Selecting a crystal by Debye temperature from crystals of three elements

The question here is which of 15 crystals of three elements has a Debye temperature of 454.32 K, within 10.00 K. I calculated the Debye temperature for one candidate at a time with SevenNet-l3i5 in SevenNet 0.13.0.

Earlier calculations provide the following values of the volume per atom for the candidates.

| candidate | structure | volume per atom (Å³) |
|---|---|---|
| ZrTa3Si8 | Amm2 | 15.478 |
| Ga6As5P | P3m1 | 23.225 |
| Nb5C2N3 | R-3m | 11.224 |
| NiCu5Sn2 | Pmm2 | 14.131 |
| GaInAs2 | P3m1 | 26.781 |
| Al3CuPt | P-3m1 | 15.743 |
| Sr4CaO5 | I4/m | 16.953 |
| Nb7CrN8 | P-3m1 | 10.882 |
| TiNbRu2 | P4/mmm | 15.348 |
| Al7Ni5Pt2 | P2/m | 12.859 |
| Co2Ni3Si10 | Immm | 13.027 |
| ScPtSb | half-Heusler | 21.781 |
| Zr2MoN3 | P-3m1 | 11.610 |
| NbVW2 | Cm | 15.945 |
| In2TeO2 | I4/mmm | 17.356 |

For crystals of three elements, earlier results indicate that the Debye temperature is mostly lower where the volume per atom is larger. I chose the candidates accordingly.

A first calculation for Nb7CrN8 gave 610.22 K. With the result too high, a larger volume per atom was called for, and Sr4CaO5 (16.953 Å³) came next, giving 449.62 K. Its value matches the target of 454.32 K within the tolerance, so this is the crystal I was looking for.